# Selecting among crystals that contain gallium by band gap

Calculations with r2SCAN in VASP are run on one candidate at a time to find which of 11 crystals that contain gallium has a band gap of 2.4 eV, within 0.1 eV. Earlier calculations supply the mean nearest-neighbour distance of the candidates, and the table below gathers these values.

```
candidate           mean nearest-neighbour distance (Å)
Al4GaAsP4 (Cm)                                     2.37
Ga5Sb2P3 (R3m)                                     2.43
Li5GaTeN2 (P4/mmm)                                 2.11
YSc2GaN4 (Cm)                                      2.16
Ga3Os (P4_2/mnm)                                   2.45
Al2Ga (CdI2 type)                                  2.82
LiGa (Fd-3m)                                       2.67
ScAlGaInAs4 (Pm)                                   2.51
HfGa2 (P6/mmm)                                     2.55
AlGa3Sb4 (Pmm2)                                    2.66
GaAlN2 (P-6m2)                                     1.91
```

For crystals that contain gallium, earlier results show that the mean nearest-neighbour distance and the band gap mostly move in opposite directions, with a larger mean nearest-neighbour distance usually meaning a smaller band gap. This pattern guided which candidates were tried.

The search starts with AlGa3Sb4, whose band gap comes out at 0.7 eV. To bring the value up, the search turns to Li5GaTeN2, which has a smaller mean nearest-neighbour distance of 2.11 Å. Its result is 0.9 eV. The value falls short, so GaAlN2 is calculated next, as its mean nearest-neighbour distance of 1.91 Å is smaller. This gives 2.4 eV. This crystal is therefore the one the search was looking for, found after three runs.